Among 13 crystals that contain hafnium, the aim is to find one with a refractive index of 1.918, within 0.020, by calculating the refractive index with PBE in VASP 6.6.1 for one candidate after another.

For each candidate, earlier calculations give the band gap shown in the table.

| candidate | structure | band gap (eV) |
|---|---|---|
| ZrHfCd2O6 | R3 | 2.34 |
| HfSiO4 | P2_1/m | 4.67 |
| BaSrZrHfO6 | Pmmm | 3.40 |
| Mg4HfSiO8 | C2/m | 3.30 |
| Ca2ZrHfO6 | P4/mmm | 3.43 |
| MgHfO3 | C2/m | 3.79 |
| HfSi2SnO8 | I-4m2 | 2.65 |
| HfSnO4 | I4_1/amd | 2.40 |
| KLaHfTiO6 | F-43m | 2.35 |
| Li8HfO6 | R-3 | 5.42 |
| ZrHfGeO6 | P3m1 | 2.05 |
| HfTiGe2O8 | Immm | 1.42 |
| HfSiO4 | P-42_1m | 3.15 |

Among crystals that contain hafnium, a larger band gap has mostly gone with a lower refractive index in earlier results, and this guides the search. Calculated first, ZrHfCd2O6 gives 2.210. With the result above the target, MgHfO3 is chosen for its larger band gap of 3.79 eV. It gives 1.904. The crystal thus meets the target within the tolerance, and the search ended.